## A survey of crystals that contain indium in search of a wanted maximum zone-centre phonon frequency without LO shift

The question here is which of 8 crystals that contain indium has a maximum zone-centre phonon frequency without LO shift of 366.30 cm⁻¹, within 20.00 cm⁻¹. The maximum zone-centre phonon frequency without LO shift is calculated with PET-MAD-S 1.6 in UPET 0.3.1, one candidate at a time.

The mean atomic mass of each candidate is already known and is listed below.

| candidate | mean atomic mass (u) |
|---|---|
| AlIn2SbN2 (P3m1) | 67.7 |
| In2TeS2 (I4/mmm) | 84.3 |
| In2W2BC (Amm2) | 103.4 |
| ScAl4InN6 (P3m1) | 29.3 |
| GaIn5Sb3As3 (Cm) | 102.8 |
| InAuSn3 (Cc) | 133.6 |
| InCu4Sn (F-43m) | 81.3 |
| YSc4Al2InN8 (Cm) | 34.3 |

For crystals that contain indium, a higher mean atomic mass mostly goes with a lower maximum zone-centre phonon frequency without LO shift, as earlier results show. We use this to choose among the candidates.

The first candidate is AlIn2SbN2, and its maximum zone-centre phonon frequency without LO shift comes out as 740.40 cm⁻¹.

The value lies above the target, so the next candidate should have a higher mean atomic mass. We choose In2W2BC (103.4 u) and obtain 636.94 cm⁻¹.

This is too high, so we turn to a crystal with a higher mean atomic mass: InAuSn3, with 133.6 u. It gives 135.99 cm⁻¹.

Here the search comes to an end without success. According to the guiding rule and the values computed so far, the wanted crystal should have a mean atomic mass from 103.4 u to 133.6 u, but no untried candidate lies in that range. The nearest result was that of InAuSn3, 135.99 cm⁻¹.